### Determination of the pressure at which B6P (R-3m) attains a target isotopically pure lattice thermal conductivity at 300 K

The question addressed was at which pressure the isotopically pure lattice thermal conductivity at 300 K of B6P (R-3m) attains 191 W/(m K), within 2 W/(m K). It was answered by PET-MAD-S 1.6 calculations performed with UPET 0.3.1. No runs can be carried out except at 0, 5, 10 and 15 GPa.

Initially, 5 GPa was used, and 163 W/(m K) was obtained. With the value below the target and only one run available, a second point was required. At 10 GPa, 175 W/(m K) was obtained. Drawing a straight line through the last two points yields about 16.7 GPa for the target. The next run was therefore performed at 15 GPa, giving 190 W/(m K). The tolerance is met, and the search is concluded with three runs in total.